# Distance to the site's neighbours of YB2 (P6/mmm) versus share of B replaced by C: search for a target value

Target: a distance to the site's neighbours of 1.8804 Å for YB2 (P6/mmm), within 0.0090 Å. The share of B replaced by C is varied, and each run is calculated with PBE in GPAW. Results can be obtained for 0, 6.25, 12.5 and 25 %, but not for intermediate or other settings.

A first run at 12.5 % gives 1.8346 Å. The value is too low. With a single run the direction is unclear, so a second run is made at 25 %. It gives 1.8305 Å. The wrong direction was taken. On the other side, 6.25 % gives 1.8569 Å. The direction was right, the step too short. A run further on, at 0 %, gives 1.9015 Å. With the target of 1.8804 Å falling between the results for the neighbouring settings 0 % and 6.25 %, and neither within tolerance, the search ends without a match. The best available setting is 0 %, giving 1.9015 Å. The target would be reached at about 3.0 % on a straight line between the two.

The table lists every run above in the order carried out.

| share replaced (%) | mean distance to neighbours (Å) |
|---|---|
| 12.5 | 1.8346 |
| 25 | 1.8305 |
| 6.25 | 1.8569 |
| 0 | 1.9015 |